Out of 8 crystals of three elements, we want the one with a minimum optical phonon frequency of 77.1 cm⁻¹, give or take 8.0 cm⁻¹. Each candidate gets its own PET-OMat-S+D3(BJ) run in UPET.

First, the bulk modulus of each candidate. These come from earlier calculations.

```
candidate  structure  bulk modulus (GPa)
TaVO4           R-3m                 252
Si3Ge6Sn5        R3m                  51
Si3Ge3N8        R-3m                 266
Al2SeS        P6_3mc                  33
InAgCl4         C2/m                  18
Si5CN8           I-4                 274
Ga2AsP          P3m1                  73
GaIn5P6         P3m1                  67
```

For crystals of three elements, a higher bulk modulus mostly goes with a higher minimum optical phonon frequency. That is what earlier results show. So it guides our choice.

Start with Ga2AsP. It comes out at 56.5 cm⁻¹.

Below target. Next is TaVO4, whose bulk modulus is higher, at 252 GPa. We get 79.1 cm⁻¹.

So this is the crystal we were looking for.